I want to find the strain along [100] under uniaxial stress at which Ag3Sb (Pmm2) has a transverse strain of -0.617 %, within 0.060 %. For this, I run PBEsol calculations in VASP. My calculations are restricted to the settings -1.6, -0.8, +0.8 and +1.6 %, so I cannot evaluate any value in between.

My first calculation is at -0.8 %, with a result of 0.285 %.
The last run left the value too high. Given that a crystal that is stretched in one direction usually shrinks across it, the next setting should be +0.8 %. With it I get -0.297 %.
The linear estimate from the last two runs is about +1.68 %. The closest setting is +1.6 %. It gives -0.604 %.
This is close enough to -0.617 %, so no further run is needed.